Locating a specified minimum direct gap among crystals of space group P3m1

Among 11 crystals of space group P3m1, the search looks for one with a minimum direct gap of 1.26 eV, within 0.06 eV. Each candidate is calculated separately with r2SCAN+D3(BJ) in GPAW 26.7.0. The crystal structures were relaxed beforehand with a different method, r2SCAN.

Already known for every candidate is the mean atomic mass, listed here:

| candidate | mean atomic mass (u) |
|---|---|
| Cd4Te2SeS | 102.0 |
| Ga6As5P | 68.7 |
| Zn2CdSeS2 | 64.4 |
| Al2Ga4As3P3 | 54.2 |
| MgZn2SeS2 | 49.7 |
| AlGa2As3 | 65.2 |
| LiSbS2 | 48.2 |
| ZnCdHgS3 | 79.1 |
| AlGa2Sb3 | 88.6 |
| AlGa2P3 | 43.2 |
| Ga5InP6 | 54.1 |

Among crystals of space group P3m1, a higher mean atomic mass mostly goes with a smaller minimum direct gap, according to earlier results. This guides the choice of candidates.

Calculation of Ga6As5P comes first and gives 1.07 eV.

To raise the result, the search moves to a lower mean atomic mass, choosing Zn2CdSeS2 (64.4 u). Its result is 1.68 eV.

The last two results define a straight line that meets the target at a mean atomic mass of about 67.4 u. The nearest remaining candidate, AlGa2As3 at 65.2 u, yields 1.31 eV.

The result is close enough to the target, and the search stops at this crystal.